The search concerns which of 11 crystals that contain titanium has a Debye temperature of 295 K to within 10 K. Candidates are evaluated one by one using PBEsol in the unnamed code.

Earlier calculations provide the volume per atom of every candidate, and these values are collected below.

| candidate | structure | volume per atom (Å³) |
|---|---|---|
| TiNb2Si6 | C222 | 14.2 |
| Ti3Mo2 | R-3m | 15.7 |
| Ti2Co3PtIr2 | C2/m | 12.8 |
| KBaTi2O6 | Fm-3m | 12.3 |
| TiTaSi2 | R-3m | 16.2 |
| TiMo2N | P4/nmm | 12.5 |
| TiNbN2 | P-3m1 | 9.9 |
| HfTiCN | P4/mmm | 10.8 |
| Ba2TiNbO6 | P4/mmm | 13.0 |
| Ti4Al3 | P6_3/m | 16.0 |
| Zr3TiRe8 | P3m1 | 16.8 |

For crystals that contain titanium, it is known from earlier results that the Debye temperature is mostly lower where the volume per atom is larger. This relation is applied when candidates are chosen. The search begins with TiTaSi2, for which a Debye temperature of 340 K is calculated. As the result is too high, Zr3TiRe8 is calculated next, its volume per atom of 16.8 Å³ being larger. It yields 289 K. This result is within the tolerance, so this crystal was identified as the one sought.